For Ru (hcp), the strain along [0001] under uniaxial stress giving an electron mean free path at 300 K of 8.25 nm within 0.06 nm is located with r2SCAN calculations in the unnamed code. Calculations can be carried out only at -2, -1, 0, +1 and +2 %.

A first run is made at 0 %, giving 8.62 nm. This is too high, and the direction is not yet known, so a second run is made at -2 %. It gives 9.05 nm. From a straight line through the last two results, the target is expected at about +1.7 %. The run at +2 %, the nearest possible, gives 7.90 nm. A linear estimate from the last two runs puts the target near +0.8 %. At +1 %, the closest setting available, 8.29 nm is obtained. This result lies within the tolerance of the target value, so no further runs were made.